Searching crystals that contain sodium for a target minimum direct gap

Which of these 11 crystals that contain sodium has a minimum direct gap of 1.813 eV, within 0.200 eV? I calculated the minimum direct gap with PBEsol in GPAW 26.7.0, one candidate at a time. For each candidate, the formation energy from earlier calculations is as follows.

```
candidate            formation energy (eV/atom)
K5NaSe3 (P-62m)                          -0.914
Na3YF6 (Fm-3m)                           -3.127
NaBiO3 (R-3)                             -1.228
Na2AgSbBr6 (Fm-3m)                       -0.930
NaYSO (P3m1)                             -1.959
NaGaSe2 (I4/mcm)                         -0.836
KNaMg2As2 (P4mm)                         -0.640
K3Na3Au6As4 (Cm)                         -0.383
Na2S (antifluorite)                      -1.080
NaBCl4 (Cmcm)                            -1.291
Na2PNO6 (Pm)                             -1.490
```

In earlier results for crystals that contain sodium, the minimum direct gap is mostly smaller when the formation energy is higher. This trend guides the choice.

I began with KNaMg2As2 and got 0.974 eV. Too low. I moved to Na2AgSbBr6, whose formation energy is lower at -0.930 eV/atom, and got 1.834 eV. That is close enough to 1.813 eV, so the search ends with this crystal.